The goal is a crystal with a change in volume per atom of 0.71 %. A deviation of up to 0.10 % is accepted. There are 13 point defects in crystals that contain bismuth to choose from. We calculate them one by one with PBE+D3(BJ) in VASP 6.6.1. Earlier calculations give the distance to the site's neighbours of each candidate. The table lists these values.

| candidate | crystal structure | defect | mean distance to neighbours (Å) |
|---|---|---|---|
| Bi5Sb3 | R3m | Pb-doped, cell of 32 atoms | 3.1079 |
| TaBiSe4 | P-6m2 | Mg-doped, −1.5% biaxial strain in the (0001) plane, cell of 24 atoms | 2.6558 |
| Bi3Sb3Te8Se | Cm | As-doped, cell of 30 atoms | 2.9858 |
| Bi2BrClO2 | Imma | Cd-doped, cell of 24 atoms | 2.3969 |
| BiTeI | P6_3mc | Se-doped, cell of 24 atoms | 2.9392 |
| BiSbTe2Se | R3m | 12.5% I, +1.5% biaxial strain in the (0001) plane | 3.1951 |
| Bi3SbTe4Se2 | R3m | Mn-doped, cell of 30 atoms | 2.8360 |
| BiSb5Te6 | P3m1 | I-doped, cell of 36 atoms | 3.2214 |
| Bi2TeI | R-3m | 25% Br | 2.9655 |
| Bi4Se3 | R-3m | Te-doped, +0.8% biaxial strain in the (0001) plane, cell of 28 atoms | 3.1707 |
| InBi3Se3S3 | Cm | Cl-doped, cell of 30 atoms | 3.1431 |
| Bi4I3Br | Cm | Te-doped, cell of 24 atoms | 3.1323 |
| Bi6TeSe5 | P3m1 | P-doped, cell of 36 atoms | 2.7401 |

Earlier work on point defects in crystals that contain bismuth shows a trend. A larger distance to the site's neighbours mostly comes with a larger change in volume per atom. The next candidate is chosen with this in mind. We start with Te-doped Bi4I3Br. The calculated change in volume per atom is -0.18 %. This is too low. So a crystal with a larger distance to the site's neighbours is next: I-doped BiSb5Te6, with a distance to the site's neighbours of 3.2214 Å. It gives 1.15 %. A straight line through the last two results puts the target at a distance to the site's neighbours of about 3.1919 Å. Of the crystals left, BiSbTe2Se with 12.5% I comes nearest, with 3.1951 Å. It gives 0.70 %. This is the crystal that was sought.